Finding the pressure that gives ScGe3BiTe6 (R3m) a chosen lattice parameter a

The question is what pressure brings the lattice parameter a of ScGe3BiTe6 (R3m) to 4.015 Å, give or take 0.006 Å. It is settled by LDA calculations in SIESTA. The available settings are 0, 2, 4 and 6 GPa, and no others.

Starting at 0 GPa, the value comes out at 4.148 Å. The value so far is too high. Since pressure usually shortens the lattice parameters, the next setting is 2 GPa, on the side this points to. It gives 4.100 Å. A straight line through the last two runs reaches the target at about 5.5 GPa. The nearest available setting, 6 GPa, gives 4.018 Å. That meets the target of 4.015 Å within the tolerance, so no further runs are needed.